Finding the pressure that gives NiPtSi2 (Pmn2_1) the right lattice parameter c

At what pressure does NiPtSi2 (Pmn2_1) arrive at a lattice parameter c of 5.6937 Å, give or take 0.0060 Å? The search below answers this with PBEsol calculations in VASP. Because runs can only be performed at 0, 3, 6, 9 and 12 GPa, the question comes down to choosing among these settings.

A first calculation at 0 GPa yields 5.7585 Å.

It is known that pressure usually shortens the lattice parameters. Since the value found so far is too high, the search shifts accordingly to 3 GPa, where the result is 5.7243 Å.

On a linear estimate, the target lies at about 5.7 GPa. The nearest setting that can be used is 6 GPa, and it gives 5.6925 Å.

This is within the tolerance of the target value, so no further runs are needed.